For GaInAs2 (P-4m2), the question is which biaxial strain in the (001) plane yields a strain normal to the plane of −1.5 % within 0.1 %. Calculations with PBE, carried out in GPAW, provide the answer. Calculations are available only at the following settings: -1.5, -0.75, +0.75 and +1.5 %.

Starting at −1.5 %, the result is 1.4 %. The current value is too high, and the physics offers a clear guide here: a crystal that is stretched in a plane usually gets thinner across it. Following this, the search turns to −0.75 %, where the value is 0.7 %.

The last two runs, joined by a straight line, point to roughly +1.61 %. At +1.5 %, the closest setting available, the value is −1.5 %. With the result now inside the tolerance, the search ends. It required three runs in all.